# Choosing the strain along [110] under uniaxial stress that gives ZrTiPb2O6 (P4mm) its target mean nearest-neighbour distance

Find the strain along [110] under uniaxial stress that brings the mean nearest-neighbour distance of ZrTiPb2O6 (P4mm) to 2.0497 Å within 0.0003 Å. Calculations use PBE in VASP 6.6.1. The runs are restricted to -1, -0.5, 0, +0.5 and +1 %, and no other settings are available.

The first run, at 0 %, gives 2.0473 Å. The current result is too low. Given that stretching a crystal usually moves its atoms apart, +1 % is the sensible next choice, and it yields 2.0506 Å. Linearly, the target would lie at about +0.73 %. The closest setting available is +0.5 %. It gives 2.0490 Å. The search ends without a match. Settings +0.5 % and +1 % sit next to each other and bracket 2.0497 Å, but both miss the tolerance. Of the two, +0.5 % comes closest with 2.0490 Å. Interpolating linearly gives an estimate of about +0.72 % for the target.